**Search for a target formation energy among crystals of space group Cm**

Question: which of the 12 crystals of space group Cm has a formation energy of -0.53 eV/atom, within 0.05 eV/atom? I calculate the formation energy with SevenNet-l3i5+D3(BJ) in SevenNet, one candidate at a time.

For each candidate the mean nearest-neighbour distance is already known from earlier calculations, as follows.

| candidate | mean nearest-neighbour distance (Å) |
|---|---|
| GaIn2Se2S | 2.52 |
| In2Cd3SnO8 | 2.12 |
| BiSb2AsTe4S2 | 2.74 |
| BiSb3Te4Se2 | 2.98 |
| Al2GaInSbAs3 | 2.51 |
| Al3In5As4P4 | 2.47 |
| Al4GaIn3N8 | 1.94 |
| ZrTi2Pb3O9 | 2.03 |
| GaIn5Sb6 | 2.77 |
| BiSb5Te7Se2 | 2.98 |
| In6TeSe4S | 2.68 |
| Ga6TeSe2S3 | 2.44 |

In earlier results for crystals of space group Cm, mean nearest-neighbour distances and formation energies mostly rise together, a larger mean nearest-neighbour distance with a higher formation energy. That guides which candidate I try. The first crystal I calculate is In6TeSe4S, with a formation energy of -0.47 eV/atom. The result is too high. Next is GaIn2Se2S, with a mean nearest-neighbour distance of 2.52 Å, which is smaller. It gives -0.54 eV/atom. This is the crystal I was looking for, and the search ends after two runs.